Question: what biaxial strain in the (001) plane gives HfO2 (P2_1/c) a mean nearest-neighbour distance of 2.0770 Å, within 0.0020 Å? The runs below use PBEsol as implemented in VASP. Runs are available at -0.75, 0, +0.75 and +1.5 % and at no other settings.

Starting at 0 %, I get 2.0653 Å.

The value so far is too low. Since stretching a crystal usually moves its atoms apart, I moved to +0.75 %, which gives 2.0765 Å. This result lies within the tolerance of the target, and I stop after two runs.